The task is to find the pressure at which the density of Al (fcc) reaches 2.79 g/cm³, within 0.02 g/cm³. We answer it with EAM calculations in LAMMPS 22 Jul 2025. Calculations are available only at 0, 2.5, 5 and 10 GPa, so the answer has to be chosen from among these settings.

We begin at 0 GPa and obtain 2.70 g/cm³.

As the value we have is too low, we use the fact that pressure raises the density to decide where to go next. This points to 2.5 GPa, for which the calculation gives 2.78 g/cm³.

That is close enough to the target, and the search is complete after two runs.